The ionisation energy of films that contain aluminium and selection of a candidate with the target value

For a set of 10 films that contain aluminium, a candidate with an ionisation energy of 5.687 eV, within 0.060 eV, was sought. The calculations were performed with CP2K and LDA, one candidate at a time. The crystal structures had been relaxed beforehand with PBE.

The band gap of each candidate, as known from earlier calculations, is listed in the following table.

```
candidate          crystal structure                   film  band gap (eV)
Al2Ga4Sb4AsP(010)                  –  9 Å, P at the surface            0.6
CaAl2SiPb(11-20)                P3m1                  4.3 Å            0.8
Al2GaInN4(11-20)                P3m1                  4.9 Å            0.9
GaAlAs2(100)                      C2                 14.2 Å            0.9
GaAlP2(11-20)                   P3m1                 11.7 Å            1.4
Sc3Al2N5(010)                   Immm                  4.4 Å            1.0
Al2SbP(11-20)                    R3m                  8.3 Å            0.9
Al2AsP(11-20)                   P3m1                  9.9 Å            1.6
Sc2AlN3(110)                  I4/mmm                  8.8 Å            0.6
AlGa5As6(010)                     Cm                  6.1 Å            0.3
```

Candidates were selected with the help of earlier results for films that contain aluminium, which show that a larger band gap mostly coincides with a higher ionisation energy.

1. The first candidate was Al2Ga4Sb4AsP(010), for which an ionisation energy of 4.842 eV was obtained.
2. A crystal with a larger band gap was required, since the result was too low. For Al2GaInN4(11-20), with 0.9 eV, the calculation yielded 5.552 eV.
3. According to a linear estimate, the target corresponded to a band gap of about 1.0 eV. The next candidate was Sc3Al2N5(010) (1.0 eV), which gave 4.172 eV.
4. The result for Sc3Al2N5(010) moved away from the target, contrary to the rule of thumb, which indicates that the band gap is not the only factor. The search was nevertheless continued. Since the value fell short of the target, Al2AsP(11-20), with a larger band gap of 1.6 eV, was calculated next, yielding 5.677 eV.

This crystal is therefore the one that was sought, and the search was ended.